Finding the pressure that gives Mo (bcc) the wanted Fermi velocity

We want the pressure that brings the Fermi velocity of Mo (bcc) to 8.24 ×10⁵ m/s, allowing 0.02 ×10⁵ m/s either way. Calculations with PBEsol in the unnamed plane-wave code settle this. The settings we can compute are limited to 0, 5, 10 and 15 GPa.

We start at 0 GPa, which gives 7.98 ×10⁵ m/s. A first run at the outermost setting gave a value that was too low. The only way to go from there is toward the other end, so we tried 5 GPa next and got 8.12 ×10⁵ m/s. A straight line through the last two runs reaches the target at about 9.3 GPa. The nearest available setting is 10 GPa, which gives 8.24 ×10⁵ m/s. This is close enough to the target of 8.24 ×10⁵ m/s, and the search ends after three runs.